Which of 12 crystals that contain mercury has a volume per atom of 14.75 Å³, within 0.80 Å³? The volume per atom is calculated for one candidate at a time. The calculations use PBE in the unnamed plane-wave code. The table lists the mean atomic mass of each candidate. These values are already known.

```
candidate	structure	mean atomic mass (u)
HgTe	P3m1	164.1
KHgF2	P4/mmm	69.4
TiHg2	cubic Laves	149.7
HgH2	P4/nmm	67.5
CdHg3S4	P-43m	105.3
CsHgS	P4/mmm	121.9
HgTe	wurtzite	164.1
MgHgO2	P-4m2	64.2
HgS3	I4/mmm	74.2
Cd3Hg2O5	C2/m	81.8
Hg2Ge3	Pm-3m	123.8
MnHg	CsCl type	127.8
```

For crystals that contain mercury, earlier results link two properties. When the mean atomic mass is higher, the volume per atom is mostly larger. The search follows this trend. Start with HgS3. The calculation gives 26.26 Å³. The value is too high. The next crystal, MgHgO2, has a lower mean atomic mass: 64.2 u. It gives 15.01 Å³. The search ends here. This crystal is the one sought.